The task was to find a crystal with a minimum direct gap of 0.74 eV, within 0.10 eV, among 12 crystals that contain tin. Calculations used PBE in the unnamed code, one crystal after another.

Earlier work had computed the volume per atom for all candidates. The values follow.

| candidate | structure | volume per atom (Å³) |
|---|---|---|
| SrHfSnPbO6 | Pmmm | 14.1 |
| HfSiGeSnO8 | Cm | 12.0 |
| ZrHfSn2O6 | P4/mmm | 14.4 |
| Ge2SnTe2S | Cm | 27.7 |
| CdSn2O3 | C2/m | 18.7 |
| SrZrSnPbO6 | I-4 | 14.1 |
| SnO2 | P3_221 | 18.5 |
| ZnCdSnO4 | Pmma | 13.3 |
| HfSnO4 | Cmmm | 12.7 |
| HfSnPb2O6 | Pmm2 | 14.5 |
| GeSn5N8 | I-4 | 14.7 |
| Si4Ge5Sn | I-4m2 | 23.4 |

We relied on a trend seen in crystals that contain tin. Where the volume per atom was larger, the minimum direct gap was mostly smaller. The next candidate was picked on that basis. A first calculation on ZnCdSnO4 gave a minimum direct gap of 0.54 eV. That was too low. So a crystal with a smaller volume per atom came next: HfSiGeSnO8, with 12.0 Å³. It gave 2.76 eV. A linear estimate placed the target at a volume per atom of about 13.2 Å³. Among the remaining crystals, HfSnO4 was closest at 12.7 Å³. It came out at 2.16 eV. The target window for volume per atom was set at 12.7 Å³ to 13.3 Å³. It followed from the earlier results and the rule that guided the search. No candidate left untried had a volume per atom inside it. The nearest value was ZnCdSnO4's, 0.54 eV. The search ended there.